The aim here is to find the biaxial strain in the (0001) plane at which Si2GeC (R3m) has a volume per atom of 15.24 Å³, within 0.02 Å³. The volume per atom was calculated with PET-OMat-S in UPET. Only the settings -1, -0.5, 0, +0.5 and +1 % are accessible in these calculations.

We started at 0 %, which gives 15.33 Å³. At this point the value is too high. It is known that stretching a crystal usually gives it more volume. Following this, we chose -0.5 %, which gives 15.24 Å³. That result lies within the tolerance, so the search stops after two runs.